The aim was to identify which of 11 crystals of space group Fmm2 had a formation energy of -0.698 eV/atom within 0.040 eV/atom. Candidates were calculated one after the other with r2SCAN in the unnamed plane-wave code.

For each candidate, the mean nearest-neighbour distance had been obtained in earlier calculations. These values are shown below.

| candidate | mean nearest-neighbour distance (Å) |
|---|---|
| Ta2V2C3N | 2.1525 |
| ZnCu2SnSe2S2 | 2.3524 |
| ZrHfTa2Si2 | 2.6642 |
| MgAg2GeSe2S2 | 2.3792 |
| CuAg11Sn4 | 2.9036 |
| CdCu2SiSe2S2 | 2.2778 |
| ZnAg2GeSe2S2 | 2.3687 |
| Zn2AlAgS2O2 | 2.0419 |
| Al6Ag2As3PTe4 | 2.5311 |
| Zr2HfSnTe2O6 | 2.1894 |
| Tl4Se3S | 2.8434 |

Among crystals of space group Fmm2, a larger mean nearest-neighbour distance had mostly gone with a higher formation energy in earlier results, and this was used to select the next candidate.

First, -2.466 eV/atom was obtained for Zr2HfSnTe2O6.

The result fell short of the target, so a candidate with a larger mean nearest-neighbour distance was calculated next. For CuAg11Sn4, with 2.9036 Å, the result was 0.037 eV/atom.

From a straight line through the two latest results, the target was expected near a mean nearest-neighbour distance of 2.6939 Å. We therefore calculated ZrHfTa2Si2, with 2.6642 Å, and obtained -0.703 eV/atom.

This crystal was therefore identified as the one sought, and the search ended after three runs.